The target is a mean nearest-neighbour distance of 2.2384 Å for TaC (rock salt). A deviation of up to 0.0005 Å is acceptable. We change the share of Ta replaced by Nb and calculate with r2SCAN in the unnamed code. Only the following settings can be chosen for a run: 0, 25, 50, 75 and 100 %.

We begin at 0 %. The first run gives 2.2315 Å. A result that is too low at the outermost setting leaves only one direction open. The subsequent run therefore used 25 %, for which the value was 2.2338 Å. A linear estimate from the last two runs points to about 75 %. We cannot use that exact value. The closest setting is 75 %, and it gives 2.2386 Å. This value lies within the tolerance. The search ends after three runs.